This search concerns 10 films that contain silicon, of which one with an ionisation energy within 0.1 eV of 8.7 eV is to be found. Each candidate is evaluated separately in Quantum ESPRESSO with LDA. Prior to these calculations, the structures had been relaxed using r2SCAN. Values of band gap from earlier calculations are given for all candidates in the following table.

```
candidate       crystal structure              film  band gap (eV)
SiC(100)                     C2/m            10.0 Å            0.7
SiGeO4(001)               P-42_1m            11.2 Å            1.1
SiSn(11-20)              wurtzite   8.5 Å, H-capped            1.4
SiO2(0001)                 P3_221             9.1 Å            3.7
Si3Sn(11-20)                 P3m1   8.0 Å, H-capped            1.4
AlSiP3(001)                  Pnma            12.1 Å            0.4
SiGe(0001)                  P-6m2  12.9 Å, H-capped            0.6
Si6GeC(11-20)                 R3m             3.7 Å            0.6
SnSiO4(010)              P2_12_12             9.8 Å            1.9
LiInSi2O6(001)               C2/c            10.1 Å            1.6
```

For films that contain silicon, earlier results indicate that the ionisation energy is mostly higher where the band gap is larger. The candidates are chosen on this basis.

Starting with SiGeO4(001), a value of 6.7 eV was obtained. To bring the value up, the next pick had a larger band gap. It was LiInSi2O6(001), whose band gap was 1.6 eV, and the result was 6.3 eV. The result for LiInSi2O6(001) moved away from the target, contrary to the rule of thumb, so the band gap is evidently not the only factor. The search continues. As the last result is too low, SiO2(0001), with a larger band gap (3.7 eV), was calculated next and gave 8.6 eV. The value falls within the tolerance, so the search was stopped at this crystal.